**Pressure required for a target Grüneisen parameter in Al (fcc)**

This search determines the pressure that gives Al (fcc) a Grüneisen parameter of 1.73 within 0.01. Each run is a PBEsol calculation in Quantum ESPRESSO. Results can be obtained for 0, 3, 6 and 12 GPa, and for no setting in between or beyond.

The search begins at 0 GPa, which gives 2.01. The first run used the setting at one end of the range. Its value was too high. Only settings on one side are left, so 6 GPa is next. It gives 1.85. A linear estimate based on the last two runs gives roughly 10.5 GPa. The next run uses 12 GPa, nearest to that, and yields 1.73. This run is within the tolerance. No further settings are tried.